We want to know the strain along [001] under uniaxial stress for which the mean nearest-neighbour distance of Hf2Ti3Mo3N8 (Pm) comes to 2.1133 Å within 0.0004 Å. Calculations with PBE, carried out in VASP, will tell us. The set of possible settings is fixed: runs can be made at 0, +0.5, +1 and +1.5 %, but not at any other value.

We begin with a run at +1 %, which gives 2.1189 Å. Our current result is too high, and we know that stretching a crystal usually moves its atoms apart. This tells us which side of the range to search, and the next run, with +0.5 %, gives 2.1162 Å. Fitting a straight line through the last two runs, we expect the target at about -0.04 %, so the next run is at 0 %, the nearest possible setting. It gives 2.1131 Å. That is close enough to the target of 2.1133 Å, and the search stops after three runs.